This memo tracks a search over 11 crystals that contain yttrium. Target effective hole mass: 0.66 mₑ, within 0.09 mₑ. Runs use mBJ in VASP, one crystal at a time. The crystal structures were relaxed beforehand with r2SCAN. Band gap for each candidate, known from earlier calculations:

| candidate | structure | band gap (eV) |
|---|---|---|
| YAl5N6 | P2/m | 2.83 |
| LaYTaNbO8 | P2 | 4.25 |
| Y2AlIn3N6 | Cm | 1.43 |
| LuYTaNbO8 | P2 | 4.33 |
| NaLiY2Te4 | Cm | 1.30 |
| NaLiY2Se4 | Cm | 2.06 |
| Y2TaNbO8 | P2 | 4.34 |
| YHfNO2 | Pmma | 1.83 |
| LuYSi2O7 | C2/m | 6.88 |
| YScAl2N4 | P4mm | 1.11 |
| LaYAl2O6 | P-3m1 | 4.94 |

For crystals that contain yttrium, earlier results show a trend: those with a larger band gap mostly have a larger effective hole mass. The search uses this.

Start: NaLiY2Se4, with an effective hole mass of 0.56 mₑ. The result is below target. We move to a larger band gap and pick YAl5N6 (2.83 eV). Result: 0.62 mₑ. This crystal fits the target 0.66 mₑ. The search ends here, after two runs.